**Selecting among crystals that contain cadmium by minimum direct gap**

Among 12 crystals that contain cadmium, one is to be found whose minimum direct gap equals 0.873 eV within a tolerance of 0.050 eV. The candidates are calculated one after another, with PBE+D3 in Quantum ESPRESSO 7.5. The calculations were performed on structures previously relaxed with PBEsol. Below, each candidate is listed together with its known mean atomic mass.

```
candidate   structure  mean atomic mass (u)
Cd2TeSe         P-4m2                   108
AlCd2AgS4      Pmn2_1                    61
CdZnS2           P3m1                    60
Cd2TeSe          P3m1                   108
ZnCd2SeS2        Imm2                    72
CdAs2          I4_122                    87
Cd6TeSe3S2       P31m                    92
ZnCdTe2           R3m                   108
ZnCdTe2          P3m1                   108
SrCd2As2        P-3m1                    92
ZnCd2SeS2       I-4m2                    72
Cd2TeSe           R3m                   108
```

Earlier results for crystals that contain cadmium show that those with a higher mean atomic mass mostly have a smaller minimum direct gap. This is used to guide the choice of the next candidate.

The first candidate is Cd2TeSe (R3m), and its minimum direct gap is found to be 0.252 eV. The value lies below the target. A candidate with a lower mean atomic mass is therefore needed, and CdAs2, with 87 u, is calculated, giving 0.896 eV. Since the target of 0.873 eV is met within the tolerance, this crystal is taken as the answer.